The band gap of crystals that contain germanium: locating a chosen value

To find which of 12 crystals that contain germanium reaches a band gap of 1.174 eV within 0.050 eV, calculations with LDA in GPAW are made candidate by candidate. Prior to the calculations, PBEsol was used to relax the crystal structures. The table below lists the mean atomic mass, already known, for each candidate.

```
candidate,structure,mean atomic mass (u)
Mn2CoGe,F-43m,60
CdCu2GeTe4,I-4,103
CoNi3Si3Ge,Pm,49
Mg2SiGeO6,Cm,25
ZrSiGe2O8,P3m1,33
Hf3Ge3N8,R3,62
Si4GeSn,P-1,51
PdIr3SiGe3,Pm,116
Si5Ge,I-4m2,36
GeS,R3m,52
Ru4GeSn3,R3,104
GeSn2N4,Pm,52
```

Among crystals that contain germanium, a higher mean atomic mass has mostly gone with a smaller band gap in earlier results, and this guides the search.

Calculated first, ZrSiGe2O8 gives 3.125 eV.

Since the result is too high, the next candidate has a higher mean atomic mass. This is CdCu2GeTe4, at 103 u, and it gives 0.000 eV.

Since the result is too low, the next candidate has a lower mean atomic mass. This is Hf3Ge3N8, at 62 u, and it gives 1.284 eV.

No crystal was found. According to the guiding rule and the values computed so far, the wanted structure should have a mean atomic mass between 62 u and 103 u, but no untried candidate has a value in that range. The closest result was the 1.284 eV obtained for Hf3Ge3N8.